Searching among hafnium-doped crystals that contain oxygen for a wanted maximum gap near the Fermi level

There are 13 hafnium-doped crystals that contain oxygen to choose from. The target is a maximum gap near the Fermi level of 1.9 eV, with a tolerance of 0.1 eV. The candidates are calculated one after another with PBEsol in VASP.

The next table shows one value per candidate. It is the change in volume per atom, taken from earlier calculations.

```
candidate	crystal structure	defect	change in volume (%)
NaScO2	R-3m	Hf-doped, cell of 28 atoms	0.424
GeSnO4	Cmmm	Hf-doped, cell of 24 atoms	3.668
Sc2AlInO6	R3	Hf-doped, cell of 40 atoms	1.713
PbTiO3	P4mm	Hf-doped, cell of 30 atoms	1.451
Lu2O3	P-3m1	Hf-doped, −1.5% biaxial strain in the (0001) plane, cell of 30 atoms	-0.437
ZrO2	rutile	Hf-doped, cell of 24 atoms	-0.397
Li2TaSbO6	R3	Hf-doped, cell of 40 atoms	1.131
Y3ScO6	R3	Hf-doped, cell of 30 atoms	-1.467
SrTiO3	cubic perovskite	Hf-doped, cell of 35 atoms	2.279
BaSrZrTiO6	I-4	Hf-doped, cell of 40 atoms	-0.281
La2TiZnO6	R-3	Hf-doped, cell of 30 atoms	0.181
Ba2ZrTiO6	P4mm	Hf-doped, cell of 40 atoms	1.083
ScBiO3	R3c	Hf-doped, cell of 30 atoms	0.559
```

The choice of candidate follows earlier results. For hafnium-doped crystals that contain oxygen, the maximum gap near the Fermi level mostly falls as the change in volume per atom rises.

First, Hf-doped ScBiO3 is calculated. The result is 2.9 eV.

This result is too high. So the next candidate should have a larger change in volume per atom. I chose Hf-doped SrTiO3, with a change in volume per atom of 2.279 %. It gives 2.0 eV.

The target of 1.9 eV is met within the tolerance. The search over crystals took two runs.